### The strain normal to the plane of ZrHfGe2O8 (I-4) as a function of biaxial strain in the (001) plane: locating a target value

We look for the biaxial strain in the (001) plane that brings the strain normal to the plane of ZrHfGe2O8 (I-4) to 0.6 %, allowing a tolerance of 0.1 %. The calculations use PBEsol in Quantum ESPRESSO. Since calculations could be done at -1.5, -0.75, +0.75 and +1.5 % only, the question must be answered among these values.

Starting at −1.5 %, we find 1.3 %.

The value so far is too high. Since a crystal that is stretched in a plane usually gets thinner across it, the next setting to try is +0.75 %, which gives −0.6 %.

Fitting a straight line to the last two runs puts the target at about −0.67 %. We take −0.75 %, as close as we can get, and find 0.6 %.

Since this is within the tolerance of the target value, the search is complete after three runs.